Selecting from crystals of space group R-3m by basal-plane lattice thermal conductivity at 300 K

The task is to find, among 16 crystals of space group R-3m, a crystal whose basal-plane lattice thermal conductivity at 300 K is 15.79 W/(m K), to within 1.00 W/(m K). Each candidate is calculated in turn with PBEsol in VASP. We begin with what is already known. Earlier calculations provide the Debye temperature for every candidate, and these values are collected here.

```
candidate	elastic Debye temperature (K)
TlBiS2	202
MgZnO2	631
Y2ScAlN4	675
CsLaTe2	158
Sc2AlInN4	708
RbLaS2	256
RbLuTe2	177
TlBiTe2	163
Al4C3	905
ScAl2InN4	788
CuRhO2	378
InTlS2	224
YTlS2	252
NaSbN2	515
Mg2GaIn3O8	479
Y2ScInN4	585
```

Among crystals of space group R-3m, earlier results show a general pattern: where the Debye temperature is higher, the basal-plane lattice thermal conductivity at 300 K is mostly higher as well. This helps guide the search. We begin with InTlS2. Its basal-plane lattice thermal conductivity at 300 K comes out as 1.36 W/(m K). Below the target: a higher Debye temperature is needed, and Mg2GaIn3O8, at 479 K, gives 16.35 W/(m K). That is close enough to 15.79 W/(m K), and the search ends with this crystal.